Out of 12 crystals of space group Pmm2, I want one whose maximum zone-centre phonon frequency without LO shift comes to 263.6 cm⁻¹ within 10.0 cm⁻¹. The calculations use LDA in CP2K, and I do them for one candidate at a time. I collected the volume per atom of the candidates from earlier calculations in the following table.

| candidate | volume per atom (Å³) |
|---|---|
| In4AsP3 | 25.5 |
| Cr2AsIBr2 | 23.7 |
| AlGaIn2Bi2As2 | 29.0 |
| Al4AsP3 | 20.6 |
| TiSnPb2O6 | 12.7 |
| Ga4AsP3 | 20.3 |
| Hg4TeSe3 | 29.5 |
| GeSnTeSe | 26.9 |
| Cr2BiIBr2 | 25.8 |
| GaTlAsP | 24.3 |
| CdPbSeS | 30.3 |
| In4Sb3P | 31.3 |

Earlier results for crystals of space group Pmm2 show that those with a larger volume per atom mostly have a lower maximum zone-centre phonon frequency without LO shift. This relation guides the choice among the candidates.

The first calculation, for Hg4TeSe3, gives a maximum zone-centre phonon frequency without LO shift of 177.7 cm⁻¹. Since the result is below the target, I picked a crystal with a smaller volume per atom: GeSnTeSe, at 26.9 Å³. It gives 164.2 cm⁻¹. The rule of thumb fails for GeSnTeSe, whose result is further from the target. I note that volume per atom is not decisive and go on. Since the result is below the target, I picked a crystal with a smaller volume per atom: GaTlAsP, at 24.3 Å³. It gives 320.2 cm⁻¹. A straight line through the last two points gives a target volume per atom of roughly 25.2 Å³. Among those left, In4AsP3 is closest at 25.5 Å³, and its result is 336.0 cm⁻¹. Contrary to the rule, In4AsP3 ends up further from the target. Volume per atom does not decide everything, and the search goes on. Since the result is above the target, I picked a crystal with a larger volume per atom: Cr2BiIBr2, at 25.8 Å³. It gives 262.1 cm⁻¹. This is the crystal I was looking for, so the search ends here.